The question was which of 11 crystals of space group Pm had a band gap of 1.07 eV, within 0.10 eV. We calculated the band gap one candidate at a time, with PBEsol in VASP 6.6.1. For every candidate the mean atomic mass was on hand from the start, listed in the table below.

| candidate | mean atomic mass (u) |
|---|---|
| LaY3Sc4O12 | 38.87 |
| CoNi2RuGe4 | 70.99 |
| Al6GaBN8 | 22.16 |
| Pd2PtRuGe4 | 99.94 |
| CoPtSi2 | 77.55 |
| Al2Cu2SO3 | 32.64 |
| Ga7BP8 | 46.67 |
| Sc4GaIn3N8 | 44.13 |
| Sc3Al3Ga2N8 | 29.21 |
| Y3Sc6GaN10 | 37.31 |
| NiAg4PdSn2 | 104.25 |

Earlier work on crystals of space group Pm had shown that a higher mean atomic mass mostly meant a smaller band gap, so we chose accordingly.

The search began with CoPtSi2, at 0.00 eV. The value was too low. Next came Ga7BP8, a crystal with a lower mean atomic mass (46.67 u), and it gave 0.92 eV. A straight line through the last two results put the target at a mean atomic mass of about 41.64 u. Of the crystals left, Sc4GaIn3N8 came nearest, with 44.13 u, and it gave 1.06 eV. So this crystal was the one, and the search ended.